Tuning the band gap of Sb2S2O (single layer) by strain along the line at right angles to a shortest lattice vector under uniaxial stress

The question is which strain along the line at right angles to a shortest lattice vector under uniaxial stress brings the band gap of Sb2S2O (single layer) to 2.409 eV, with a tolerance of 0.008 eV. It is answered with LAK calculations in VASP. The crystal structures were relaxed with r2SCAN before these calculations. No runs can be made at settings other than 0, +1.2, +2.4 and +4.8 %.

The search begins at 0 %, which gives 2.360 eV.

Starting from an extreme setting gave a value that is too low. That leaves settings on one side only, and the next run, with +2.4 %, gives 2.457 eV.

The last two runs define a straight line that meets the target at about +1.2 %. Running at the nearest available setting, +1.2 %, gives 2.409 eV.

This meets the target: at +1.2 %, the result is 2.409 eV, after three runs in total.